# On the choice of biaxial strain in the (0001) plane for a specified density in Nd2SeO2 (P-3m1)

For Nd2SeO2 (P-3m1), the biaxial strain in the (0001) plane is sought at which the density equals 6.632 g/cm³ within a tolerance of 0.020 g/cm³. The calculations use PET-OMat-S in UPET. At settings other than -2, -1, 0, +1 and +2 %, no runs could be done.

Starting at 0 %, one obtains 6.718 g/cm³. The current result is too high, and stretching a crystal usually lowers its density. This fixes the side on which the next setting is chosen. At +2 % the calculation gives 6.559 g/cm³. A linear estimate from the last two results places the target near +1.1 %. The run is made at +1 %, the closest available setting, and yields 6.637 g/cm³. With this value the tolerance is met, and the search is complete.